The biaxial strain in the (0001) plane is varied for Ga3InSeS3 (P3m1). The aim is a minimum direct gap of 0.627 eV, with a tolerance of 0.030 eV. SIESTA 5.4.2 computes each run with optB88-vdW. The search is limited to the settings -0.8, 0, +0.8 and +1.6 %.

At +1.6 %, the first run yields 0.480 eV. An extreme setting was tried first. The value there is too low. Only one direction is left open. Setting +0.8 % is run next. It yields 0.642 eV. This is close enough. The search is complete after two runs.